Which pressure gives GeSn3C2 (P3m1) the volume per atom we want?

For GeSn3C2 (P3m1), which pressure gives a volume per atom of 19.6 Å³, within 0.1 Å³? I find out by running rVV10 calculations in the unnamed plane-wave code. You can choose among 0, 2, 4 and 6 GPa, since these are the settings at which runs can be done.

At 0 GPa, the first result is 20.8 Å³.

The value so far is too high. Since pressure lowers the volume per atom, I know which side to search on, and I try 4 GPa next. It gives 19.6 Å³. This is within the tolerance of the target, so I stop here after two runs.